# Search over biaxial strain in the (110) plane for a wanted density of K3Ta2NbO9 (P4/mmm)

What biaxial strain in the (110) plane brings the density of K3Ta2NbO9 (P4/mmm) to 6.08 g/cm³, within 0.01 g/cm³? This was settled by calculations with PBEsol, using VASP. The settings at which runs are possible are limited to -1, 0, +1 and +2 %.

A value of 6.25 g/cm³ was obtained from the first run, at 0 %. So far the value is too high. The next setting, +2 %, was picked on the side indicated by the fact that stretching a crystal usually lowers its density, and it gave 6.08 g/cm³. The target of 6.08 g/cm³ is met within the tolerance, so no further runs were needed.